**The biaxial strain in the (10-10) plane at which K3NaS2O8 (P-3m1) attains a given density**

The biaxial strain in the (10-10) plane is sought at which K3NaS2O8 (P-3m1) has a density of 2.662 g/cm³, within 0.009 g/cm³, using calculations with optB88-vdW in SIESTA 5.4.2. No settings other than -1.2, 0, +1.2 and +2.4 % were accessible to the calculations.

The initial run at 0 % yields 2.739 g/cm³. The value so far is too high. Since stretching a crystal usually lowers its density, the next setting is +2.4 %, which gives 2.644 g/cm³. The target lies between the results at 0 % and +2.4 %, so the next run is at +1.2 %, between them. It gives 2.691 g/cm³. The target of 2.662 g/cm³ lies between the results for the neighbouring settings +1.2 % and +2.4 %, yet neither comes within the tolerance. The closer is +2.4 %, with 2.644 g/cm³, and a straight line between the two results reaches the target at about +1.9 %.